This entry follows a search through 11 crystals of three elements for a maximum atomic spin moment of 4.58 μB, within 0.20 μB. Each candidate is calculated in turn with PBE+U, using VASP 6.6.1.

The volume per atom of every candidate is already known from earlier calculations:

| candidate | structure | volume per atom (Å³) |
|---|---|---|
| Na2EuIn4 | Cmcm | 30.0 |
| NbFeO3 | Cmcm | 11.8 |
| EuZnPd | Pnma | 22.2 |
| EuIn4Ni | P2_1/m | 23.7 |
| Gd12In3Fe2 | I4/mmm | 28.6 |
| Na3VF7 | P4/mbm | 14.0 |
| SrV7O12 | R-3 | 11.0 |
| Eu2Al9Ir3 | Cmcm | 17.6 |
| La4MnO7 | P6_3mc | 16.2 |
| Gd2GaTc | P6_3cm | 22.7 |
| FeNi2O4 | spinel | 10.4 |

Among crystals of three elements, a larger volume per atom has mostly gone with a larger maximum atomic spin moment in earlier results, and the search uses that as a guide.

1. The first candidate is SrV7O12, with a maximum atomic spin moment of 1.97 μB.
2. That is too low, so next comes a crystal with a larger volume per atom: Eu2Al9Ir3, at 17.6 Å³. It gives 6.69 μB.
3. Drawing a straight line through the last two points, the target should sit near a volume per atom of 14.6 Å³. Na3VF7 is nearest among those left, with 14.0 Å³, and comes out at 0.98 μB.
4. A straight line through the last two results puts the target at a volume per atom of about 16.3 Å³. Of the crystals left, La4MnO7 comes nearest (16.2 Å³) and gives 4.50 μB.

So this is the crystal we were looking for.